## Finding the biaxial strain in the (001) plane that gives Pt2SiSn (Pmn2_1) a set volume per atom

The task was to find the biaxial strain in the (001) plane that brought the volume per atom of Pt2SiSn (Pmn2_1) to 17.141 Å³, within 0.030 Å³. Calculations were done with PBEsol in VASP 6.6.1. Only the settings -2, -1, 0, +1 and +2 % were accessible to the calculations.

Starting at 0 %, we obtained 17.006 Å³. The result so far was too low. It is known that stretching a crystal usually gives it more volume, so +2 % was chosen next and gave 17.295 Å³. Following a straight line through the previous two runs to about +0.9 %, we ran at the nearest setting, +1 %, and obtained 17.159 Å³. This was within the tolerance, and the search ended after three runs.

The following table records each run in the sequence in which it was performed.

```
strain (%)  volume per atom (Å³)
0                         17.006
2                         17.295
1                         17.159
```